Pressure needed to reach a target volume per atom in LiTaAuCl6 (R3)

For LiTaAuCl6 (R3), the question is which pressure gives a volume per atom of 23.088 Å³, within 0.070 Å³. Calculations with rev-vdW-DF2, run in VASP 6.6.1, are used to answer it. Keep in mind that runs exist only for 0, 0.5, 1 and 1.5 GPa, so the answer must be one of these settings.

We begin at 1.5 GPa, where the calculation gives 21.655 Å³. Because pressure lowers the volume per atom, a result that is too low tells us which side to search on. The next run uses 0.5 GPa and gives 22.495 Å³.

From the last two runs, a linear estimate places the target at roughly -0.21 GPa. The next run is at 0 GPa, the closest available setting, and yields 23.047 Å³. This is within the tolerance, so the search ends here.

For reference, the runs described in this section are listed below in the order they were performed.

| pressure (GPa) | volume per atom (Å³) |
|---|---|
| 1.5 | 21.655 |
| 0.5 | 22.495 |
| 0 | 23.047 |